**Matching a given mean nearest-neighbour distance among crystals of space group R3m**

Which of 9 crystals of space group R3m has a mean nearest-neighbour distance of 2.065 Å, within 0.020 Å? To answer this, the mean nearest-neighbour distance is computed for each candidate in turn, with optB88-vdW in VASP 6.6.1. For each candidate, the mean atomic mass is known in advance. The values are:

\begin{tabular}{lr}
\hline
candidate & mean atomic mass (u) \\
\hline
Al2TeSe & 65.1 \\
WO2 & 71.9 \\
InBN2 & 38.4 \\
Ti7TaC4 & 47.0 \\
Cu2PtIr & 128.6 \\
ZnBiAsSe & 107.1 \\
In2TeSe & 109.1 \\
CuI & 95.2 \\
Ga2TeSe & 86.5 \\
\hline
\end{tabular}

The choice was guided by a trend found in earlier results for crystals of space group R3m: where the mean atomic mass is higher, the mean nearest-neighbour distance is mostly larger as well.

For the first candidate, InBN2, the mean nearest-neighbour distance comes out as 1.710 Å.

This result is too low, so a crystal with a higher mean atomic mass is taken next: WO2, with 71.9 u. It gives 2.055 Å.

The target is met by WO2, at 2.055 Å, after two runs.